Pressure as a control on the lattice parameter c of Al8C3N4 (R-3m)

I sought the pressure at which the lattice parameter c of Al8C3N4 (R-3m) comes to 55.248 Å with a tolerance of 0.050 Å, running PBEsol calculations in Quantum ESPRESSO at several settings. The available data are limited to the settings 0, 2.5, 5 and 10 GPa.

I started the search at 10 GPa, where the value comes out as 54.529 Å.

The value so far is too low. Since pressure usually shortens the lattice parameters, I move to 5 GPa, which gives 54.980 Å.

On a linear estimate from the last two runs, the target lies at about 2.0 GPa. The next run was therefore at 2.5 GPa, which is as close as the settings allow, and it gives 55.223 Å.

That is close enough to 55.248 Å, and the search is complete.